The task is to find the strain along [010] under uniaxial stress that gives Mg4HfSiO8 (C2/m) a uniaxial stress of -3.975 GPa. The result may differ from the target by 0.400 GPa. Each run uses SCAN in VASP. We can run calculations at the following settings only: -2, -1, +1 and +2 %.

At -1 %, the first run gives -1.877 GPa. The current value is too high. From physics, more stretching needs more tensile stress. The search therefore moves to -2 %. This run gives -3.863 GPa. The result falls inside the tolerance. The search is complete.